This section looks for one among 13 crystals of space group I-4m2 with a c-axis lattice thermal conductivity at 300 K of 5.1 W/(m K), within 0.9 W/(m K). Candidates are calculated one at a time with PET-OMAD-S in UPET.

The table below lists the transverse speed of sound of each candidate. These values come from earlier calculations.

| candidate | transverse speed of sound (km/s) |
|---|---|
| Al3As2N | 3.487 |
| KLiCdTe2 | 1.298 |
| Zn2HgTe2Se | 1.746 |
| Mg2Zn2CdSe5 | 1.996 |
| In2BP3 | 2.844 |
| MgHg2S3 | 1.616 |
| Al2InSb3 | 2.283 |
| Al2InP3 | 3.311 |
| In2CuAsS2 | 2.110 |
| ScAl2N3 | 4.607 |
| Al2GaAs2P | 3.151 |
| Al2InAs3 | 2.615 |
| AlIn2P3 | 2.870 |

For crystals of space group I-4m2, a higher transverse speed of sound mostly goes with a higher c-axis lattice thermal conductivity at 300 K. The search uses this as a guide.

The first calculation is for In2BP3. Its c-axis lattice thermal conductivity at 300 K is 9.5 W/(m K).

The value is too high. So the search moves to a lower transverse speed of sound. The next candidate is Al2InAs3 (2.615 km/s), which gives 12.0 W/(m K).

The result for Al2InAs3 moved away from the target. This goes against the rule of thumb. So the transverse speed of sound is not all that counts. The search goes on. To bring the value down, the next candidate is In2CuAsS2, with a lower transverse speed of sound of 2.110 km/s. It gives 4.5 W/(m K).

So this crystal meets the target of 5.1 W/(m K). The search stops.